### Matching a target Young's modulus within crystals of space group P-6

This section identifies a crystal among 9 crystals of space group P-6 whose Young's modulus equals 427 GPa within 10 GPa. Each candidate is calculated in turn with PET-OMat-S in UPET 0.3.1. We list the mean nearest-neighbour distance of all candidates, taken from earlier calculations, in the table below.

| candidate | mean nearest-neighbour distance (Å) |
|---|---|
| ZrTa2Nb2WN6 | 2.088 |
| Mg5Co9P7 | 2.297 |
| Hf6SiSnB | 2.668 |
| Ta2VC3 | 2.116 |
| Cr6SiSnB | 2.296 |
| Al2Ru3W3Si | 2.476 |
| Zr5HfO6 | 2.195 |
| TaNbP2 | 2.446 |
| TaNbN2 | 2.088 |

The choice of candidates follows a trend seen in earlier results for crystals of space group P-6. In these, a larger mean nearest-neighbour distance usually comes with a lower Young's modulus.

Our first calculation, for Mg5Co9P7, gives 170 GPa. The result lies below the target, which points to TaNbN2 with its smaller mean nearest-neighbour distance of 2.088 Å. It yields 425 GPa. The crystal thus meets the target of 427 GPa, and no further candidate is needed.